### Biaxial strain in the (001) plane as a control on the strain normal to the plane of KLaTiO4 (P4/nmm)

This exercise finds the biaxial strain in the (001) plane giving KLaTiO4 (P4/nmm) a strain normal to the plane of 2.0 %, within 0.2 %. All runs are r2SCAN calculations in VASP. Only the settings -1.6, -0.8, +0.8 and +1.6 % are available for runs.

A first run at +0.8 % returns -0.9 %.

So far the result is too low. We know that a crystal that is stretched in a plane usually gets thinner across it. This points to -1.6 % as the next setting, which gives 2.0 %.

The result lies within the tolerance, and the target of 2.0 % is met after two runs.